Finding the strain along [0001] under uniaxial stress at which Cd2SiGeO6 (R3) reaches a target density

The strain along [0001] under uniaxial stress is sought at which the density of Cd2SiGeO6 (R3) reaches 6.390 g/cm³, within 0.006 g/cm³. This is answered by calculations with r2SCAN in the unnamed plane-wave code. Runs are possible only at 0, +0.8, +1.6 and +2.4 %.

The search is started at 0 %. The result is 6.465 g/cm³.

The present value is too high. The side to search is set by a known relation: stretching a crystal usually lowers its density. Accordingly +1.6 % is used. It yields 6.403 g/cm³.

Moving on in the same direction, +2.4 % is tried. It gives 6.372 g/cm³.

The target of 6.390 g/cm³ is bracketed by +1.6 % and +2.4 %. These settings are neighbours, so nothing lies between them. Neither result is within the tolerance. +1.6 % gives the closest value, 6.403 g/cm³. The estimate from a straight line between the two is about +1.94 %.

The table below lists each run from the text above. The order is that in which the runs were made.

| strain (%) | density (g/cm³) |
|---|---|
| 0 | 6.465 |
| 1.6 | 6.403 |
| 2.4 | 6.372 |